**ZrN (rock salt): pressure needed for a given maximum zone-centre phonon frequency without LO shift**

ZrN (rock salt), maximum zone-centre phonon frequency without LO shift. Want 526.69 cm⁻¹, within 1.00 cm⁻¹. Will scan pressure. PBEsol calculations in VASP. The available settings are 0, 2.5, 5 and 7.5 GPa. Nothing in between can be run.

First calculation at 0 GPa gives 500.59 cm⁻¹.

The value from the first run was too low. That run was already at an end of the available settings. So the search moves to the one side left. Next is 2.5 GPa, with 509.48 cm⁻¹.

By a straight line through the last two points, the target lies at about 7.3 GPa. The run at 7.5 GPa, the closest setting available, gives 526.40 cm⁻¹.

This meets the target of 526.69 cm⁻¹. Done after three runs.